This section follows a search for the pressure that brings the minimum direct gap of ZnSO4 (F-43m) to 4.94 eV, with a tolerance of 0.03 eV, based on PBE runs in Quantum ESPRESSO 7.5. Runs are available at 0, 1.5, 3, 4.5 and 6 GPa and at no other settings, which means the setting in question can only be one of these.

Starting at 0 GPa, the calculation gives 4.30 eV.
The first run sat at one end of the available settings, and its value came out too low. That left settings on one side only, so the search moved to 1.5 GPa, which gave 4.49 eV.
Drawing a straight line through the two most recent points puts the target at roughly 5.1 GPa, and the run at 4.5 GPa, the nearest available setting, yields 4.82 eV.
A linear estimate from the last two results places the target near 5.6 GPa. The closest setting available is 6 GPa, where the value is 4.95 eV.
This satisfies the tolerance, and the search is complete.

The table below lists every run described above, in the order in which it was carried out.

| pressure (GPa) | minimum direct gap (eV) |
|---|---|
| 0 | 4.30 |
| 1.5 | 4.49 |
| 4.5 | 4.82 |
| 6 | 4.95 |